The question is at which strain along [010] under uniaxial stress the volume per atom of Co2PdPbO4 (P2/m) comes to 11.37 Å³ to within 0.01 Å³. It is answered by calculations with PBEsol in VASP. Only the settings -1.5, -0.75, 0, +0.75 and +1.5 % are available for the calculations.

The first run is made at 0 % and gives 11.28 Å³. At this stage the result is too low, and stretching a crystal usually gives it more volume. Setting +0.75 % is therefore run next. It gives 11.32 Å³.

A straight line through the last two runs reaches the target at about +1.69 %. The nearest available setting is +1.5 %, which gives 11.37 Å³. The value is within the tolerance, which ends the search after three runs.